Using PBEsol in VASP 6.6.1, the band gap is calculated for one candidate after another, in order to find which of 12 crystals of space group I-43m reaches 2.717 eV within 0.100 eV.

Earlier calculations give the following values of formation energy for the candidates.

| candidate | formation energy (eV/atom) |
|---|---|
| Li3SbO3 | −1.8291 |
| Na3AsS4 | −0.7711 |
| K3SbO3 | −1.5646 |
| Mg11Co2 | 0.0640 |
| AlIn3P4 | 0.0974 |
| Na3SbTe4 | −0.4814 |
| K3SbO4 | −1.5602 |
| Eu3Sb5O12 | −2.0879 |
| Na3SbS4 | −0.7750 |
| Na3PS4 | −0.9027 |
| Eu3In4Ni4 | −0.3632 |
| TaTl3S4 | −0.6322 |

The choice is guided by earlier results for crystals of space group I-43m: where the formation energy is higher, the band gap mostly takes a smaller value. The first crystal calculated is K3SbO3, with a result of 3.025 eV. The result lies above the target. The next choice is therefore K3SbO4, whose formation energy of −1.5602 eV/atom is higher. Its result is 2.677 eV. As this agrees with the target value of 2.717 eV within the tolerance, this crystal is the one sought.